Na2S (antifluorite): finding the thickness of a film with (111) faces that gives a chosen electron affinity

I looked for the thickness of a film with (111) faces at which the electron affinity of Na2S (antifluorite) hits 1.55 eV (tolerance 0.01 eV), using HSE03 in VASP. All structures had been relaxed with r2SCAN before these runs. Runs are only available at 3.8, 7.5, 11.3 and 15.1 Å.

First run at 7.5 Å, result 1.47 eV. Too low. With one point the direction is unclear, so a second run at 3.8 Å gives 1.55 eV. That is within the tolerance, so the search stops here.